### Which of the crystals that contain tellurium has the wanted maximum atomic spin moment

The question is this. Which of 9 crystals that contain tellurium has a maximum atomic spin moment of 4.18 μB, within 0.07 μB? The maximum atomic spin moment is calculated for one candidate at a time, with LDA in CP2K. The structures used here come from an earlier relaxation with PBEsol.

We begin with known results. Earlier calculations provide the density of states near the Fermi level of each candidate, as listed below.

| candidate | DOS within 0.2 eV of the Fermi level (states/eV per atom) |
|---|---|
| VAgTe2 (R-3m) | 0.91 |
| Cr2TeSe (Amm2) | 0.68 |
| MnHgTeSe (P3m1) | 0.11 |
| MnCrTe2 (P-3m1) | 0.62 |
| ZnCrTe2 (R-3m) | 0.45 |
| MnTe (NiAs type) | 0.30 |
| GaIn2FeTe6 (P-6m2) | 0.87 |
| Cr2SbTe (P-6m2) | 0.59 |
| Cr2Te3 (R-3) | 0.33 |

Among crystals that contain tellurium, a higher density of states near the Fermi level mostly goes with a smaller maximum atomic spin moment. We use this to guide the search. The starting candidate is VAgTe2. The value obtained is 2.46 μB. This is too low. The next candidate should have a lower density of states near the Fermi level. We take Cr2SbTe, with a density of states near the Fermi level of 0.59 states/eV per atom. It gives 3.31 μB. Drawing a straight line through the last two points, we expect the target at a density of states near the Fermi level of roughly 0.26 states/eV per atom. We take MnTe (0.30 states/eV per atom), the nearest remaining. The result is 4.17 μB. The result matches the target of 4.18 μB. This crystal is the one sought.